We wish to determine the share of Sn replaced by Zn for which SnTe (rock salt) has a bulk modulus of 47 GPa, allowing a tolerance of 1 GPa. Each trial is a calculation with PBEsol, carried out in VASP. The search is restricted to the settings at which runs can be performed, namely 0, 25, 50, 75 and 100 %.

At 100 %, the initial run gives 65 GPa. The first run was made at the extreme setting, and the value obtained is too high. Only settings on one side remain, so 75 % is taken next. It gives 59 GPa.

From a linear estimate based on the last two runs, the target should be reached at about 25 %. The run at 25 %, the nearest possible setting, gives 50 GPa. A straight line through the last two runs reaches the target at about 8 %. The nearest available setting is 0 %, which gives 47 GPa. This meets the target: at 0 % the value is 47 GPa, which agrees with 47 GPa within the tolerance. In all, four runs were needed.